**A target density among crystals of space group I4/mmm**

The question is which of 11 crystals of space group I4/mmm has a density of 9.21 g/cm³, within 0.20 g/cm³. I calculated the density with PET-OMat-S in UPET 0.3.1, one candidate at a time. For each candidate, the mean atomic mass is already available:

<table>
<tr><th>candidate</th><th>mean atomic mass (u)</th></tr>
<tr><td>K2MgCrF6</td><td>26.85</td></tr>
<tr><td>AlGaFe4Co6</td><td>56.14</td></tr>
<tr><td>InSn3</td><td>117.74</td></tr>
<tr><td>CsAgO</td><td>85.59</td></tr>
<tr><td>LiCu2</td><td>44.68</td></tr>
<tr><td>Fe2Ni3</td><td>57.55</td></tr>
<tr><td>TaAl2Cu</td><td>74.61</td></tr>
<tr><td>Nb3V2N5</td><td>45.06</td></tr>
<tr><td>SrCu2Ge2</td><td>71.99</td></tr>
<tr><td>Hg5Te4S</td><td>154.54</td></tr>
<tr><td>Ca4ZnO5</td><td>30.57</td></tr>
</table>

Among crystals of space group I4/mmm, the earlier data show mean atomic mass and density mostly rising together: a higher mean atomic mass usually means a higher density. The choice of candidates follows that. The first calculation is for InSn3. It gives 7.04 g/cm³. Too low. Moving to a higher mean atomic mass, the next candidate is Hg5Te4S (154.54 u), which gives 9.15 g/cm³. This one meets the target of 9.21 g/cm³, so the search ends here after two runs.